Adjusting share of Mo replaced by W to reach a specified density in MoSn2 (P6_222)

For MoSn2 (P6_222), the share of Mo replaced by W is varied until the density comes to 10.04 g/cm³, within 0.10 g/cm³. The calculations use PBE in the unnamed code. Calculations are limited to 0, 33.3, 66.7 and 100 %.

The search begins at 0 %, which gives 9.27 g/cm³. Because the first run sat at the edge of the range and its value was too low, the search can only move in one direction. 33.3 % is next and yields 10.08 g/cm³. This is within the tolerance, and the search ends after two runs. Exactly 10.04 g/cm³ corresponds to roughly 31.7 %, interpolated between the runs.